Aim: find which of 10 sheets that contain selenium has a minimum direct gap of 2.15 eV, within 0.07 eV. The minimum direct gap is calculated with r2SCAN+rVV10 in VASP, one candidate at a time. Table: mean nearest-neighbour distance for each candidate, from earlier calculations.

```
candidate                      form  mean nearest-neighbour distance (Å)
GeSn2Se3S3                 2 layers                               2.5449
In2SeS                 single layer                               2.5833
Ga2SeS                 single layer                               2.3942
InSe                   single layer                               2.6445
AgBiP2Se6              single layer                               2.3267
GeBi2Se4               single layer                               2.8142
Sb4Te2Se3S                 2 layers                               2.8421
Sb4Te3Se3              single layer                               2.8656
Ge2BiSbSe5  turned 180°, Se over Sb                               2.8037
Mo2SeS3                single layer                               2.4209
```

For sheets that contain selenium, earlier results link mean nearest-neighbour distance and minimum direct gap. A larger mean nearest-neighbour distance mostly comes with a smaller minimum direct gap. The choice below follows this.

The search starts with In2SeS. Result: 2.24 eV.

The last result is too high, so the search moves to a larger mean nearest-neighbour distance. InSe (2.6445 Å) gives 2.12 eV.

It meets the target of 2.15 eV within the tolerance. The search stops after two runs.